The goal is a minimum direct gap of 1.93 eV for AlBN2 (P3m1), give or take 0.04 eV. The question is what thickness of a film with (11-20) faces gets there. We use PBEsol calculations in VASP 6.6.1 to find out. Runs were possible at a fixed set of settings only. These were 4.3, 5.7, 7.1 and 8.6 Å.

The search begins at 7.1 Å, with a result of 2.50 eV. That is too high. One run does not show which way to go, so we try 4.3 Å. It gives 1.95 eV. That meets the target of 1.93 eV, so the search is over.